A target electron affinity among sheets that contain bismuth

Among 10 sheets that contain bismuth, we seek one with an electron affinity of 4.322 eV, allowing a deviation of 0.060 eV. Each candidate is calculated separately with PBE, using CP2K.

Values of the mean nearest-neighbour distance for all candidates, taken from earlier calculations, appear in the following table.

| candidate | mean nearest-neighbour distance (Å) |
|---|---|
| Bi4Sb2S9 | 2.76 |
| BiTeCl | 2.77 |
| LaBiI6 | 3.14 |
| BiClO | 2.61 |
| BiSb3Se6 | 2.83 |
| NbBiSe2S2 | 2.53 |
| Bi4Sb2Te9 | 3.10 |
| Bi3SbTe6 | 3.00 |
| GeBiSbSe4 | 2.75 |
| Bi4Sb2Se9 | 2.89 |

For sheets that contain bismuth, earlier results show that the mean nearest-neighbour distance and the electron affinity mostly move in opposite directions, with a larger mean nearest-neighbour distance usually meaning a smaller electron affinity. This pattern guided which candidates were tried. A first calculation, for Bi4Sb2S9, returns 5.585 eV. The result is too high. A crystal with a larger mean nearest-neighbour distance is chosen next, namely LaBiI6, with 3.14 Å, and the calculation gives 3.778 eV. A linear estimate from the last two results suggests a mean nearest-neighbour distance of about 3.03 Å. Among the crystals not yet calculated, Bi3SbTe6 is the closest, at 3.00 Å, and its result is 4.315 eV. This crystal is the one that was looked for, and the search stopped here.